Calculations with VASP 6.6.1 at the r2SCAN level are applied to 10 crystals of space group I-4m2, one at a time, to find a crystal whose effective hole mass is 1.12 mₑ within 0.07 mₑ. The table below lists the minimum direct gap of each candidate, taken from earlier calculations.

```
candidate,minimum direct gap (eV)
Al2AgAsSe2,1.41
YNbO4,2.83
AlIn4P5,1.45
Ga2InAs3,0.47
NbAlSi2O8,3.98
Ga2InAsP2,1.17
GaIn2As2P,0.50
AlIn2AsP2,1.36
Al2BAsP2,1.13
AlIn4Sb5,0.36
```

Earlier results for crystals of space group I-4m2 point to a common trend: where the minimum direct gap is larger, the effective hole mass is mostly larger as well. This relation guided the choice of candidates.

The first calculation, for Ga2InAsP2, returns 0.17 mₑ. The value lies below the target, which points to a candidate whose minimum direct gap is larger. For YNbO4, with 2.83 eV, the result is 2.79 mₑ. On a linear estimate from the two latest results, the target corresponds to a minimum direct gap of roughly 1.77 eV, so AlIn4P5 (1.45 eV), the closest of those left, is calculated next and yields 0.22 mₑ. Taken together, the results obtained so far and the rule that guided the search place the desired crystal at a minimum direct gap between 1.45 eV and 2.83 eV, yet none of the untried candidates falls within that window. The closest value came from AlIn4P5, at 0.22 mₑ.